The aim is to find, among 14 crystals that contain bromine, one with an effective hole mass of 1.00 mₑ, within 0.07 mₑ. Candidates are calculated one after another with PBEsol in VASP. Previous calculations provide the band gap for all candidates:

```json
[
  {"candidate": "RbKAl2Br8", "structure": "Cmmm", "band gap (eV)": 2.22},
  {"candidate": "InAgBr4", "structure": "P2_1/c", "band gap (eV)": 0.68},
  {"candidate": "Rb2Ge2Br3Cl3", "structure": "P-4m2", "band gap (eV)": 0.35},
  {"candidate": "KPbBr3", "structure": "cubic perovskite", "band gap (eV)": 1.43},
  {"candidate": "ZnSnBr6", "structure": "R-3", "band gap (eV)": 0.85},
  {"candidate": "KBe2BBr2O3", "structure": "R32", "band gap (eV)": 4.77},
  {"candidate": "CsAu2Br3", "structure": "Cmcm", "band gap (eV)": 1.28},
  {"candidate": "CsAg2IBrCl", "structure": "Amm2", "band gap (eV)": 2.15},
  {"candidate": "RbSr2AsBr2", "structure": "P-6m2", "band gap (eV)": 0.50},
  {"candidate": "Cs2SI3Br3", "structure": "R3m", "band gap (eV)": 0.79},
  {"candidate": "Cs3P2BrCl8", "structure": "C2/m", "band gap (eV)": 1.89},
  {"candidate": "TlBr", "structure": "CsCl type", "band gap (eV)": 1.59},
  {"candidate": "K3BrO", "structure": "Pm-3m", "band gap (eV)": 0.90},
  {"candidate": "CsSrBr2Cl", "structure": "Pm", "band gap (eV)": 4.36}
]
```

The search relies on a trend seen in earlier results for crystals that contain bromine. Those with a larger band gap mostly have a larger effective hole mass. For a start, TlBr is taken. Its effective hole mass is 0.31 mₑ. The result is below the target. A crystal with a larger band gap is next, RbKAl2Br8 at 2.22 eV, and it gives 2.41 mₑ. A straight line through the last two results reaches the target at a band gap near 1.80 eV. Next is Cs3P2BrCl8, closest at 1.89 eV, which gives 0.91 mₑ. By a linear estimate from the last two results, the target lies near a band gap of 1.91 eV. The closest candidate left is CsAg2IBrCl (2.15 eV). It gives 1.01 mₑ. This is the crystal the search was aiming for.